Here the candidates are 8 crystals with the rock-salt structure that contain carbon, and the target is a lattice parameter a of 4.310 Å within 0.020 Å. We compute it with AM05 in VASP for one crystal at a time.

The mean atomic mass is already known for every candidate and is listed below.

\begin{tabular}{lr}
\hline
candidate & mean atomic mass (u) \\
\hline
MoC & 54 \\
NbC & 52 \\
NiC & 35 \\
TiC & 30 \\
VC & 31 \\
TaC & 96 \\
ZrC & 52 \\
HfC & 95 \\
\hline
\end{tabular}

Previous results for crystals with the rock-salt structure that contain carbon indicate that the lattice parameter a is mostly larger when the mean atomic mass is higher. That helps us choose among the candidates.

For HfC, the first crystal we calculate, the lattice parameter a is 4.599 Å. That is too high, so the next candidate has a lower mean atomic mass: MoC, with 54 u. It gives 4.324 Å. So this is the crystal we were looking for.